**Searching crystals that contain boron for a wanted shear modulus**

We look among 14 crystals that contain boron for one with a shear modulus of 137.76 GPa, within 8.00 GPa. Each candidate is calculated separately with r2SCAN in the unnamed code. Before starting, it helps to collect what earlier calculations tell us about the volume per atom of each candidate:

| candidate | volume per atom (Å³) |
|---|---|
| GaBO3 (R-3c) | 8.567 |
| BaB6 (Pm-3m) | 11.102 |
| ZrB2 (P6/mmm) | 10.285 |
| PdW2B2 (Immm) | 11.309 |
| ThLaRu6B4 (P6/mmm) | 13.527 |
| VWB4 (Pmma) | 8.283 |
| MoB4 (Immm) | 8.491 |
| InBPN (P3m1) | 13.884 |
| AlBO3 (R-3c) | 7.913 |
| BaInBO3F2 (P-62c) | 13.323 |
| ScNbB4 (P6/mmm) | 9.516 |
| ThVB4 (Cmmm) | 10.953 |
| Zr2BC (P-3m1) | 13.846 |
| YAg2B2C (I4/mmm) | 13.732 |

What we know from crystals that contain boron is that a larger volume per atom tends to come with a lower shear modulus. The choice of candidates follows from this.

1. Starting with BaInBO3F2, we find a shear modulus of 33.17 GPa.
2. As the value falls short of the target, the next candidate is chosen with a smaller volume per atom. This is ZrB2 (10.285 Å³), which yields 239.56 GPa.
3. The linear estimate through the last two points is a volume per atom of about 11.783 Å³. We calculate PdW2B2, whose volume per atom of 11.309 Å³ is closest, and get 133.53 GPa.

The answer is PdW2B2: its result, 133.53 GPa, meets the target. In total, three runs were needed.